Here the search runs over 13 crystals that contain mercury: the aim is an effective hole mass of 0.642 mₑ, within 0.050 mₑ, and each candidate is calculated on its own with PBEsol in the unnamed plane-wave code.

The table that follows sets out the band gap for each candidate, taken from earlier calculations.

```
candidate    structure  band gap (eV)
Cd4HgS5            I-4          0.679
MgIn4HgS8        F-43m          0.870
Zn3HgTe4        P6_3mc          0.662
Zn3HgSeS3          R3m          0.979
BaMg2Hg3O6        C2/m          2.056
Na4HgSb2          R-3m          0.656
Cu2HgSiSeS3         Cm          0.378
Li2HgSiSe4       I-42m          1.250
MgCd3HgSe5          Cm          0.443
ZnCd2Hg2S5          Cm          0.423
CdHgC2N4         P-3m1          0.988
Zn2CdHgS4           Pm          0.762
Hg3PbS4          P-43m          0.594
```

Earlier results for crystals that contain mercury show that those with a larger band gap mostly have a larger effective hole mass as well, which helps to guide the choice.

First up is Cd4HgS5: its effective hole mass comes out at 0.213 mₑ. The last result is too low. Going to a larger band gap means CdHgC2N4, with 0.988 eV, and its result is 1.459 mₑ. A straight line through the last two results puts the target at a band gap of about 0.785 eV. The nearest of the remaining candidates is Zn2CdHgS4, at 0.762 eV, and it gives 0.256 mₑ. A linear estimate from the two latest results places the target at about 0.835 eV in band gap. MgIn4HgS8, at 0.870 eV, is the closest remaining candidate, giving 1.143 mₑ. Here the search runs out of candidates. The guiding rule and the figures gathered over four runs suggest that the crystal in question ought to have a band gap between 0.762 eV and 0.870 eV. None of the untried crystals falls within those bounds, however. The best result remains that of Zn2CdHgS4, at 0.256 mₑ.